This search goes through 11 crystals of space group P-6m2 to find a mean nearest-neighbour distance of 2.1424 Å within 0.0200 Å. The calculations use AM05 in VASP 6.6.1, one candidate at a time.

For all candidates, the mean atomic mass is known in advance, as listed below.

```
candidate    mean atomic mass (u)
HfTaGaCo3                   101.0
Hf4AlGeC2                   104.7
Mg3Au                        67.5
W2MoN3                       84.3
HfCo6Si2Ge4                  67.6
LiTaNCl                      59.3
ZrTiN2                       41.8
Ge2Pb                       117.5
TiCo6Si2Ge4                  57.6
ZrCo6Si2Ge4                  60.9
TaPt4Ge                     172.3
```

We rely on a trend found in earlier results for crystals of space group P-6m2. A higher mean atomic mass there mostly comes with a larger mean nearest-neighbour distance. This trend informs which candidate to try. Starting with TaPt4Ge, the result is 2.5941 Å. Too high a result calls for a lower mean atomic mass. The candidate W2MoN3, at 84.3 u, gives 2.1553 Å. The crystal therefore meets the target. No further candidates were examined.